Find the biaxial strain in the (0001) plane for which the mean nearest-neighbour distance of InSe (P6_3/mmc) equals 2.6754 Å, within 0.0007 Å. The calculations use PBE+D3(BJ) and run in VASP 6.6.1. The runs can be done at 0, +0.5, +1 and +1.5 %. No other settings are possible.

Start with 0 %. The calculation returns 2.6612 Å. We have a value that is too low. It is known that stretching a crystal usually moves its atoms apart. This points to +1 % as the next setting. That run gives 2.6705 Å.

By a linear estimate, the target is reached at about +1.53 %. We take +1.5 %, the nearest setting. The run gives 2.6752 Å. The target of 2.6754 Å is reached within the tolerance. The search ends after three runs.